## Search over biaxial strain in the (010) plane for a target band gap of Zn3HgSe2S2 (Amm2)

Which biaxial strain in the (010) plane gives Zn3HgSe2S2 (Amm2) a band gap of 2.35 eV, to within 0.01 eV? This is determined by calculations with PBE0@PBE in GPAW. The crystal structures had been relaxed beforehand with PBEsol. No settings other than -1, 0, +1 and +2 % can be run.

The search begins at 0 %, which gives 2.58 eV.

The value is too high, and a single point gives no direction. A second run at +2 % gives 2.35 eV.

That meets the target of 2.35 eV. Search complete.